Screening crystals of three elements by band gap

Calculations with WC in SIESTA 5.4.2 search 9 crystals of three elements for a band gap of 1.4 eV, within 0.2 eV, one candidate at a time. A prior relaxation with PBEsol supplies the crystal structures for these calculations.

For every candidate, the mean atomic mass is available beforehand and appears in the table below.

| candidate | mean atomic mass (u) |
|---|---|
| SiCO4 (P2) | 17.3 |
| GaIn3P4 (P-43m) | 67.3 |
| Ba2ZnH6 (I4/mmm) | 38.5 |
| HfPtSi2 (Pmn2_1) | 107.4 |
| BiVO4 (P4/nbm) | 54.0 |
| AlHO2 (Pnma) | 15.0 |
| CuScO2 (R-3m) | 35.1 |
| AuPdSn8 (C222) | 125.3 |
| Al3Ga3Au2 (P-4m2) | 85.5 |

Earlier results for crystals of three elements show that those with a higher mean atomic mass mostly have a smaller band gap, and this guides the choice of the next candidate.

A calculation for AuPdSn8, the first candidate, yields 0.0 eV. The value lies below the target, and HfPtSi2, with a lower mean atomic mass of 107.4 u, comes next. The calculation yields 0.0 eV. To raise the result, the next candidate is GaIn3P4, whose mean atomic mass of 67.3 u is lower. It gives 0.9 eV. The linear estimate from the two latest results points to a mean atomic mass near 45.0 u. The closest remaining candidate is Ba2ZnH6, at 38.5 u, which yields 1.5 eV. This crystal is the one the search looks for, so the search ends.